Among 13 crystals of two elements, one with a density of states near the Fermi level of 0.222 states/eV per atom, to within 0.020 states/eV per atom, is sought. Each candidate is calculated in turn with rSCAN in GPAW. Before these calculations, all structures had been relaxed with PBE+D3(BJ). For each candidate, the mean atomic mass is known in advance:

```
candidate  structure  mean atomic mass (u)
PtSb2         I4/mmm                146.20
TaS2             R3m                 81.69
VS2        CdI2 type                 38.35
NbS2             R3m                 52.34
PtBi2         I4/mmm                204.35
PtSn2         I4/mmm                144.17
PtSe2      CdI2 type                117.67
TaS2        P6_3/mmc                 81.69
ZrTe2      CdI2 type                115.47
PtTe2      CdI2 type                150.09
NbS2       CdI2 type                 52.34
PtPb2         I4/mmm                203.16
HfTe2      CdI2 type                144.56
```

Earlier data on crystals of two elements show that the density of states near the Fermi level is mostly lower where the mean atomic mass is higher. This holds for crystals of two elements and directs the search. For NbS2 (CdI2 type), the first candidate, the density of states near the Fermi level comes out as 0.522 states/eV per atom. This is too high, so a crystal with a higher mean atomic mass is next: HfTe2, at 144.56 u. It gives 0.231 states/eV per atom. This crystal satisfies the target, and no further candidates are needed.